Target volume per atom for Co2RuSi6 (P-3m1): search over biaxial strain in the (11-20) plane

Calculations with PBEsol in VASP are used to determine the biaxial strain in the (11-20) plane at which the volume per atom of Co2RuSi6 (P-3m1) equals 13.34 Å³, within 0.02 Å³. Calculations are available only at the following settings: -1, 0, +1 and +2 %.

The first run, at 0 %, gives 13.23 Å³. It is known that stretching a crystal usually gives it more volume. As the value was too low, the search moved to +1 %, and the result was 13.35 Å³. The deviation from the target is within the tolerance. The search therefore ends. Interpolation between the runs gives about +0.92 % as the setting for exactly 13.34 Å³.